This section determines the biaxial strain in the (010) plane for which La5YO9 (Cm) attains a density of 6.69 g/cm³, to within 0.02 g/cm³, using PBEsol calculations in SIESTA. Runs can be carried out only at -3.6, -2.4, -1.2 and 0 %, so the answer has to be found among these settings.

The search begins at 0 %, where the result is 6.56 g/cm³.

So far the value is too low. Since stretching a crystal usually lowers its density, the next setting should lie on the side that corrects this, and −1.2 % was chosen. It gave 6.64 g/cm³.

The last two runs define a straight line that crosses the target at about −2.0 %. Of the available settings, −2.4 % is closest, and it yields 6.72 g/cm³.

The target of 6.69 g/cm³ lies between the results for −2.4 % and −1.2 %, which are neighbouring settings, yet neither result falls within the tolerance. The closest is −2.4 %, with 6.72 g/cm³. A straight line between the two results reaches the target at about −2.0 %.